Among 9 crystals of space group R-3, one with a minimum direct gap within 0.10 eV of 1.83 eV is sought. Calculations are performed with r2SCAN in VASP 6.6.1 for a single candidate at a time. Prior to these calculations, all structures were relaxed with PBEsol. As a basis for the selection, the table lists the previously known mean atomic mass of each candidate.

| candidate | mean atomic mass (u) |
|---|---|
| Li8TiO6 | 13.29 |
| MgMnO3 | 25.45 |
| Al2O3 | 20.39 |
| Na2TaNbO6 | 41.58 |
| TaNbAg2O6 | 58.56 |
| Li8HfO6 | 22.00 |
| La2ScAlO6 | 44.58 |
| Li8ZrO6 | 16.18 |
| Ba2TaBiO6 | 76.06 |

Since earlier results for crystals of space group R-3 show a smaller minimum direct gap mostly where the mean atomic mass is higher, the candidates are chosen with this in view. The first candidate is Li8TiO6, with a calculated minimum direct gap of 3.99 eV. This is too high, so a crystal with a higher mean atomic mass is taken next. The choice is Na2TaNbO6, with a mean atomic mass of 41.58 u, and it gives 2.79 eV. A linear estimate from the two latest results gives a mean atomic mass of approximately 64.21 u. Of the candidates not yet calculated, TaNbAg2O6 lies nearest at 58.56 u, and it yields 1.82 eV. It is thus the crystal that was sought, and the search ends here.